Using UPET with PET-OMat-S, we search for the strain along [0001] under uniaxial stress at which Ni2Cu4Pt (R3m) has a mean nearest-neighbour distance of 2.5226 Å, to within 0.0020 Å. Runs can be done at -1, 0, +1 and +2 %, but not at any setting in between or beyond.

At +1 %, the first result is 2.5334 Å. The current result is too high. Given that stretching a crystal usually moves its atoms apart, the setting 0 % is the sensible next step, and it yields 2.5229 Å. This result is close enough, so no further runs are needed.